Adjusting strain along [001] under uniaxial stress to reach a specified mean nearest-neighbour distance in SiGe3 (Pmn2_1)

The aim is to find the strain along [001] under uniaxial stress at which SiGe3 (Pmn2_1) has a mean nearest-neighbour distance of 2.4041 Å, within 0.0005 Å. Each run is a Tersoff calculation in LAMMPS. Runs are possible at -0.75, 0, +0.75 and +1.5 % only.

At 0 %, the result is 2.4016 Å. Stretching a crystal usually moves its atoms apart. With the value too low, +0.75 % is the next setting, and it yields 2.4043 Å. That meets the target of 2.4041 Å. Search complete. An interpolation between the runs gives about +0.694 % for exactly 2.4041 Å.